### Substitution energy across bismuth-doped crystals: locating a wanted value

We look for a crystal among 13 bismuth-doped crystals with a substitution energy of 5.250 eV, to within 0.200 eV. Each candidate is calculated separately, using PBE in the unnamed plane-wave code.

Earlier calculations have already provided the change in volume per atom of these candidates. They are listed here.

```json
[
  {"candidate": "Si4GeSn3", "crystal structure": "Cm", "defect": "Bi-doped, cell of 32 atoms", "change in volume (%)": 2.428},
  {"candidate": "Ti3WO8", "crystal structure": "Cmmm", "defect": "Bi-doped, cell of 24 atoms", "change in volume (%)": 6.524},
  {"candidate": "Pb5Se3S2", "crystal structure": "C2/m", "defect": "Bi-doped, cell of 30 atoms", "change in volume (%)": -0.136},
  {"candidate": "ZrRuO4", "crystal structure": "Cmmm", "defect": "Bi-doped, cell of 24 atoms", "change in volume (%)": 5.045},
  {"candidate": "Cd5Hg2Te6Se", "crystal structure": "Imm2", "defect": "Bi-doped, cell of 28 atoms", "change in volume (%)": 0.515},
  {"candidate": "TaW3Si8", "crystal structure": "I4/mmm", "defect": "Bi-doped, cell of 24 atoms", "change in volume (%)": 4.115},
  {"candidate": "TaWMoN3", "crystal structure": "R3", "defect": "Bi-doped, +0.75% biaxial strain in the (0001) plane, cell of 24 atoms", "change in volume (%)": 3.090},
  {"candidate": "Si2GeSn", "crystal structure": "R3m", "defect": "Bi-doped, cell of 28 atoms", "change in volume (%)": 0.952},
  {"candidate": "Li3Ag3Sn2", "crystal structure": "Pmm2", "defect": "Bi-doped, cell of 32 atoms", "change in volume (%)": 1.231},
  {"candidate": "TiCoSi", "crystal structure": "P-62m", "defect": "Bi-doped, cell of 27 atoms", "change in volume (%)": 3.953},
  {"candidate": "HfTi2WO8", "crystal structure": "Cmm2", "defect": "Bi-doped, cell of 24 atoms", "change in volume (%)": 5.957},
  {"candidate": "Si7Sn", "crystal structure": "P-43m", "defect": "Bi-doped, cell of 32 atoms", "change in volume (%)": 2.297},
  {"candidate": "CdHgTeSe", "crystal structure": "R3m", "defect": "Bi-doped, cell of 28 atoms", "change in volume (%)": 1.598}
]
```

Among bismuth-doped crystals, a larger change in volume per atom has mostly gone with a higher substitution energy in earlier results, and the search uses this to choose the next candidate.

For the first candidate, Bi-doped Si2GeSn, the calculation gives 0.988 eV. The target lies above this result, so the search continues with Bi-doped HfTi2WO8, which has a larger change in volume per atom of 5.957 %. It yields 5.138 eV. This is the crystal the search was looking for.